The aim here is a volume per atom of 15.84 Å³ for TiAl2 (Cmmm), to within 0.02 Å³, by adjusting the strain along [010] under uniaxial stress. Each trial is a calculation with r2SCAN in the unnamed plane-wave code. Only the following settings can be computed: -1, 0, +1 and +2 %.

We begin at 0 %, which gives 15.71 Å³. It is known that stretching a crystal usually gives it more volume. Because the result obtained so far is too low, the next run uses +2 %, and it yields 15.89 Å³. A linear estimate from the last two runs puts the target near +1.4 %. The nearest setting we can use is +1 %, and it yields 15.80 Å³. The search ends without a match. Between +1 % and +2 %, which sit next to each other among the available settings, the result passes through 15.84 Å³, but neither run lands close enough. Of the two, +1 % comes nearest, at 15.80 Å³. Interpolating in a straight line suggests the target would be reached at about +1.4 %.